## Band gap among films that contain phosphorus

Goal: find, among 8 films that contain phosphorus, a crystal whose band gap is within 0.08 eV of 1.94 eV. The band gap of each candidate is calculated separately with LDA in the unnamed code. The table below lists the mean nearest-neighbour distance of every candidate, taken from earlier calculations.

```
candidate	crystal structure	film	mean nearest-neighbour distance (Å)
Ga5AsP2N2(11-20)	R3m	3.6 Å	2.023
MnRhP4(110)	P2/m	9.7 Å	2.206
Ga2SbP(11-20)	–	8 Å, P at the surface	2.390
Ta10Bi2As3P5(010)	–	8 Å, Bi at the surface	2.544
In3AsP2(11-20)	P3m1	8.3 Å	2.518
InP(10-10)	wurtzite	14.2 Å	2.493
Al2Ga2As3P(11-20)	R3m	3.9 Å	2.337
Ta2AsP(010)	Imm2	6.7 Å	2.482
```

Within films that contain phosphorus, earlier results link a larger mean nearest-neighbour distance to a smaller band gap in most cases. Candidates are chosen with this in mind.

The search begins with Ta2AsP(010), which gives 0.00 eV.

The result falls short of the target. Moving to a smaller mean nearest-neighbour distance, we take MnRhP4(110) (2.206 Å), which gives 0.00 eV.

Since the value is below the target, the next candidate has a smaller mean nearest-neighbour distance: Ga5AsP2N2(11-20) at 2.023 Å, giving 2.12 eV.

Based on the results so far and the search rule, the wanted crystal should have a mean nearest-neighbour distance between 2.023 Å and 2.206 Å. None of the untried candidates lies in this range. The closest result was that of Ga5AsP2N2(11-20), at 2.12 eV.